Calculations at the PBEsol level in GPAW are used here to find at which share of Al replaced by In the elastic constant C11 of ScAl3O6 (R3) equals 414 GPa, within 6 GPa. The available settings are 0, 33.3, 66.7 and 100 %, and runs at settings in between are not possible.

The search begins at 100 %, which gives 290 GPa. Too low at the extreme setting means the remaining settings are all on one side. The next run uses 33.3 % and returns 364 GPa. Going further in the same direction, the run at 0 % gives 410 GPa. This lies within the tolerance, so the search ends here.